# Screening crystals that contain bismuth for a target band gap

Calculations with HSE06 in VASP, done for one candidate at a time, are used to find which of 15 crystals that contain bismuth has a band gap of 2.960 eV, within 0.200 eV. Geometries come from an earlier relaxation with PBEsol.

For each candidate, the table gives the known mean atomic mass.

```json
[
  {"candidate": "CrBiO3", "structure": "R3c", "mean atomic mass (u)": 61.8},
  {"candidate": "Li2NbBiO6", "structure": "C2/m", "mean atomic mass (u)": 41.2},
  {"candidate": "Sr2ScBiO6", "structure": "P4/mmm", "mean atomic mass (u)": 52.5},
  {"candidate": "AgBi2S3Br", "structure": "P2_1/m", "mean atomic mass (u)": 100.3},
  {"candidate": "ScBiO3", "structure": "R3m", "mean atomic mass (u)": 60.4},
  {"candidate": "TiCdBi2", "structure": "R3m", "mean atomic mass (u)": 144.6},
  {"candidate": "AlFeBi2O6", "structure": "R3", "mean atomic mass (u)": 59.7},
  {"candidate": "Al5BiSb4", "structure": "R3m", "mean atomic mass (u)": 83.1},
  {"candidate": "Cu6BiSbTe8", "structure": "Amm2", "mean atomic mass (u)": 108.3},
  {"candidate": "BiSbS3", "structure": "C2", "mean atomic mass (u)": 85.4},
  {"candidate": "LaFeBi2O6", "structure": "R3", "mean atomic mass (u)": 70.9},
  {"candidate": "KTi2BiO6", "structure": "I-42m", "mean atomic mass (u)": 44.0},
  {"candidate": "ScAlBi2O6", "structure": "R-3", "mean atomic mass (u)": 58.6},
  {"candidate": "CaMg2Bi2", "structure": "P-3m1", "mean atomic mass (u)": 101.3},
  {"candidate": "NbBiO4", "structure": "Pnna", "mean atomic mass (u)": 61.0}
]
```

Guiding the choice is a trend seen in earlier results for crystals that contain bismuth: a higher mean atomic mass mostly goes with a smaller band gap.

1. A first calculation, for CrBiO3, yields a band gap of 3.314 eV.
2. The next candidate, LaFeBi2O6, has a higher mean atomic mass (70.9 u), as the last result was too high. It gives 3.079 eV.

The target of 2.960 eV is met within the tolerance by this crystal, and no further candidates are needed.